The question here is at which biaxial strain in the (001) plane the volume per atom of CuO (P4_2/mmc) reaches 11.22 Å³, within 0.02 Å³. Calculations with PBE in GPAW 26.7.0 are used to answer it. Calculations can be run only at the following settings: -0.8, 0, +0.8 and +1.6 %.

The search begins at 0 %. The result is 11.33 Å³. The value so far is too high. Since stretching a crystal usually gives it more volume, the next run moves to −0.8 %, which gives 11.22 Å³. That is within the accepted range of the target, so the search finishes here.